## Which of the crystals of space group Pm that contain nitrogen has the bulk modulus we are after?

The task is to find which of 14 crystals of space group Pm that contain nitrogen has a bulk modulus of 187.41 GPa, within 5.00 GPa. We shall calculate the bulk modulus with PET-MAD-S 1.6 in UPET, taking one candidate after another. Earlier calculations provide the following values of the volume per atom for the candidates.

| candidate | volume per atom (Å³) |
|---|---|
| Al3InAs2N2 | 17.29 |
| YScAl2N4 | 13.31 |
| Ge5SnN8 | 13.01 |
| Y2Sc3InN6 | 14.86 |
| Li2SeC2SN2 | 21.89 |
| Si2SnN4 | 12.08 |
| MgPt3N3F3 | 13.51 |
| Y2Sc3Al2InN8 | 11.52 |
| La4HN3F2 | 17.35 |
| Al2InSbN4 | 13.39 |
| ScAl4Ga3N8 | 11.25 |
| In4SbAs2N | 25.94 |
| ZrHf3Si2N2 | 14.90 |
| Si3GeSn2N8 | 12.48 |

A helpful pattern from earlier results on crystals of space group Pm that contain nitrogen is that a larger volume per atom usually comes with a lower bulk modulus. We follow it when choosing. The search starts with Si3GeSn2N8, for which we obtain 151.27 GPa. We are below the target, so we go to ScAl4Ga3N8, whose volume per atom is smaller at 11.25 Å³. This gives 189.92 GPa. That is close enough to the target of 187.41 GPa, so the search ends with this crystal.